**Strain normal to the plane of PtIr7 (Cmmm) as a function of biaxial strain in the (010) plane**

The aim is to find the biaxial strain in the (010) plane for which PtIr7 (Cmmm) has a strain normal to the plane of −1.285 %, with a tolerance of 0.200 %. Each run is a calculation with vdW-DF-C09 in SIESTA 5.4.2. Keep in mind that runs exist for -2.4, -1.2, +1.2 and +2.4 % only.

At −2.4 %, the first run gives 2.204 %. We know that a crystal that is stretched in a plane usually gets thinner across it. With the value too high, the next run uses +1.2 % and gives −1.167 %. That is close enough to the target of −1.285 %, and the search ends after two runs.